The task: find the number of layers at which MoS2 (P6_3/mmc) has a band gap of 1.782 eV, to within 0.050 eV. We compute with LDA (VWN) in FLEUR MaX-R8.1. We take the crystal structures from an earlier relaxation with PBE+D3(BJ). Runs are possible at 1, 2, 3 and 4 layers, and at no other setting.

We begin with 2 layers. The result is 1.144 eV.
Since the value is too low and the direction unknown, we add a run at 3 layers. It returns 0.932 eV.
We reverse direction and run at 1 layer, which gives 1.784 eV.
The result meets the target 1.782 eV within the tolerance, and we stop here after three runs.

The table lists every run described above, in the order in which we make them.

| layers | band gap (eV) |
|---|---|
| 2 | 1.144 |
| 3 | 0.932 |
| 1 | 1.784 |